Problem: which of 13 crystals that contain nitrogen has a band gap of 1.04 eV, within 0.10 eV? We calculate the band gap one candidate at a time, with r2SCAN+D3(BJ) in GPAW 26.7.0. The table lists the volume per atom of each candidate. These values come from earlier calculations.

```
candidate     structure  volume per atom (Å³)
Ga3InN4            P3m1                 12.48
AlBSbN            P-6m2                 18.11
BN            rock salt                  5.28
Ge3N4            P6_3/m                 12.33
GaBPN             P-6m2                 15.38
AlB6N7             Fmm2                  9.31
Al3B3As2N4         P3m1                 12.97
InN         zinc blende                 15.45
InBN2              Pmm2                 13.35
CaMg2SbN         P4/mmm                 18.30
MgSiN2            P-6m2                 12.79
AlN           NiAs type                  8.36
AlGa2N3            P3m1                 11.20
```

Earlier results for crystals that contain nitrogen show a trend. Those with a larger volume per atom mostly have a smaller band gap. We use this to guide the choice.

1. The first candidate is InBN2. Its band gap comes out as 0.20 eV.
2. Too low. Next comes AlGa2N3, with a smaller volume per atom of 11.20 Å³. It yields 2.86 eV.
3. From the last two points, a straight line predicts a volume per atom of roughly 12.67 Å³. The nearest remaining crystal is MgSiN2, with 12.79 Å³. It yields 0.00 eV.
4. We draw a straight line through the last two results. It reaches the target near a volume per atom of 12.21 Å³. The closest candidate left is Ge3N4 (12.33 Å³), which gives 2.70 eV.
5. The last result lies above the target. We pick Ga3InN4, since its volume per atom of 12.48 Å³ is larger. Its result is 1.08 eV.

This lies within the tolerance. The search therefore stops at this crystal.